Selecting from crystals of two elements by density

The task is to find, among 12 crystals of two elements, one whose density is 3.89 g/cm³ within 0.30 g/cm³. Calculations use r2SCAN in VASP, one crystal at a time.

Each candidate's mean atomic mass is known beforehand, as listed below.

| candidate | structure | mean atomic mass (u) |
|---|---|---|
| RhGe | P2_13 | 87.8 |
| InBr | CsCl type | 97.4 |
| Zn3As2 | Ia-3 | 69.2 |
| GaCo | CsCl type | 64.3 |
| Al5Ni | C2/m | 32.3 |
| W6Mo | C2/m | 171.3 |
| Lu2Te3 | R-3c | 146.5 |
| Hf5Si3 | P6_3/mcm | 122.1 |
| Co4N | Pm-3m | 49.9 |
| Cr5Te8 | C2/m | 98.5 |
| Al2Cu | P-3m1 | 39.2 |
| MoSi2 | fluorite | 50.7 |

Among crystals of two elements, a higher mean atomic mass has mostly gone with a higher density in earlier results, and the choice follows this.

The search starts with W6Mo, which gives 17.85 g/cm³. The result exceeds the target, so the search moves to a lower mean atomic mass: Al5Ni (32.3 u) yields 3.70 g/cm³. This is the crystal the search was for, and no further candidate is checked.